### Screening crystals that contain magnesium for a wanted mean nearest-neighbour distance

Here there are 12 crystals that contain magnesium, and the goal is the one whose mean nearest-neighbour distance comes to 2.464 Å, within 0.040 Å. Each candidate is calculated separately with PET-OMat-S+D3(BJ), using UPET. Here is the mean atomic mass for each candidate, known before we start:

<table>
<tr><th>candidate</th><th>mean atomic mass (u)</th></tr>
<tr><td>SrMgSe2 (R-3m)</td><td>67.47</td></tr>
<tr><td>MgZrO3 (I4/mcm)</td><td>32.71</td></tr>
<tr><td>MgHf2ZnO6 (R3)</td><td>54.27</td></tr>
<tr><td>MgZnCd3Te5 (R3m)</td><td>106.49</td></tr>
<tr><td>Mg6TeS5 (C2)</td><td>36.14</td></tr>
<tr><td>MgZrAl2O6 (P4/mmm)</td><td>26.55</td></tr>
<tr><td>MgZnCl4 (P2/m)</td><td>38.58</td></tr>
<tr><td>MgTe (P6_422)</td><td>75.95</td></tr>
<tr><td>Mg3Sb2 (P-3m1)</td><td>63.29</td></tr>
<tr><td>Na2MgSe2 (Ibam)</td><td>45.65</td></tr>
<tr><td>Mg2In2Te2S3 (P-3m1)</td><td>69.96</td></tr>
<tr><td>MgSiO3 (Pnma)</td><td>20.08</td></tr>
</table>

Earlier results for crystals that contain magnesium show that a higher mean atomic mass mostly goes with a larger mean nearest-neighbour distance, and we use that to pick the next candidate. First up is Na2MgSe2, which gives 2.673 Å. The result is too high, so a crystal with a lower mean atomic mass comes next: MgZrO3, with a mean atomic mass of 32.71 u. It gives 2.112 Å. Following a straight line through the last two results lands at a mean atomic mass near 40.83 u. MgZnCl4, at 38.58 u, is the nearest remaining match, and it gives 2.479 Å. With 2.479 Å, MgZnCl4 meets the target of 2.464 Å. The search took three runs.